Using MACE-MPA-0+D3(BJ) in MACE, we calculate the shear modulus of 12 crystals that contain cadmium one at a time until one comes to 14.64 GPa, within 1.00 GPa. From earlier calculations, the volume per atom of each candidate is already known, and the table below lists these values.

| candidate | structure | volume per atom (Å³) |
|---|---|---|
| CdSn5O6 | Cm | 18.0 |
| Cd6Te5Se | Cm | 34.0 |
| Zn2CdHgS4 | Pm | 22.4 |
| ZnCdSeS | R3m | 24.0 |
| CdBiBrO2 | P2_1/m | 20.1 |
| In2CdSnO6 | P-3m1 | 13.5 |
| Cd4HgTe5 | Cm | 35.1 |
| InTl3CdAs4Se | R3m | 29.6 |
| MgZnCd2Se4 | Pc | 26.6 |
| CdSe | wurtzite | 29.0 |
| Cd2SiSnO6 | R3 | 11.9 |
| ZnCdGeO4 | Pmma | 12.0 |

For crystals that contain cadmium, earlier results suggest that the shear modulus is mostly lower where the volume per atom is larger. We let this guide the search. For the first candidate, InTl3CdAs4Se, the calculation gives 11.51 GPa. Since this falls short, the next candidate should have a smaller volume per atom. We take CdSe, with 29.0 Å³, and get 11.58 GPa. Too low, so we move to a smaller volume per atom and try MgZnCd2Se4 (26.6 Å³). Its result is 15.06 GPa. The value agrees with the target within the tolerance, and the search is complete after three runs.